A target shear modulus among crystals of space group Amm2

There are 11 candidates, all crystals of space group Amm2. The goal is a shear modulus of 22 GPa, with a tolerance of 1 GPa. Calculations use PBE in VASP, one crystal at a time.

The mean nearest-neighbour distance of every candidate is known from earlier calculations. It is listed below.

```
candidate,mean nearest-neighbour distance (Å)
ScNbGe2O6,1.928
Na4Ag2SbAs,2.867
Li2TaNbO6,1.912
Mg3ZnTeS3,2.457
Sc2TaNbN4O2,1.957
CaZn3O4,2.024
MgZn2CdO4,2.015
NaBSe2,2.196
MgCd2HgTe4,2.847
Mg2Zn2TeS3,2.447
MgZn3TeS3,2.405
```

Earlier results for crystals of space group Amm2 show a trend. Those with a larger mean nearest-neighbour distance mostly have a lower shear modulus. This guides the choice.

The opening candidate, MgZn2CdO4, yields 29 GPa.

Too high. MgZn3TeS3, with a larger mean nearest-neighbour distance of 2.405 Å, comes next. It yields 26 GPa.

That is too high. The next candidate has a larger mean nearest-neighbour distance: Mg3ZnTeS3, at 2.457 Å. It gives 19 GPa.

The result falls short of the target. So the search moves to a smaller mean nearest-neighbour distance, picking Mg2Zn2TeS3 (2.447 Å). The result is 22 GPa.

This is the crystal sought. The search ends after four runs.